# Selection of a crystal with a specified mean nearest-neighbour distance from crystals that contain gold

The aim was to identify, among 8 crystals that contain gold, a crystal whose mean nearest-neighbour distance equals 2.72 Å to within 0.01 Å. Calculations at the PBEsol level were run with GPAW for one candidate at a time.

The table below gives the previously known mean atomic mass of each candidate.

| candidate | structure | mean atomic mass (u) |
|---|---|---|
| NiAuPdGe | P3m1 | 109 |
| Cu5Au4Sn3 | P3m1 | 122 |
| In2Au2Sn | P-3m1 | 148 |
| ZnAuAs | half-Heusler | 112 |
| AgAu | R-3m | 152 |
| InAuSi | I4mm | 113 |
| AlInAu | half-Heusler | 113 |
| AgAuPdSn | P3m1 | 132 |

Earlier results for crystals that contain gold show that those with a higher mean atomic mass mostly have a larger mean nearest-neighbour distance. This is used to guide the choice of candidates. The calculations began with NiAuPdGe, whose mean nearest-neighbour distance came out as 2.53 Å. The value falls short of the target. Accordingly, AgAuPdSn, whose mean atomic mass is higher at 132 u, was calculated next and yielded 2.72 Å. The value of 2.72 Å for AgAuPdSn satisfies the target of 2.72 Å. This concluded the search after two runs.